Take ZrPdSn (half-Heusler). Which biaxial strain in the (111) plane gives it a volume per atom of 21.57 Å³, to within 0.04 Å³? We'll find out by running MACE-MPA-0 in MACE. Runs are possible at -1.5, -0.75, 0, +0.75 and +1.5 %. That's the full list.

We start at 0 %. That gives 21.76 Å³. So far the value is too high. We know that stretching a crystal usually gives it more volume. So the next setting is -1.5 %. It gives 21.38 Å³.

A linear estimate from the last two runs says about -0.75 %. Closest available is -0.75 %. It gives 21.57 Å³. This one is within the tolerance. So we are finished. It took three runs.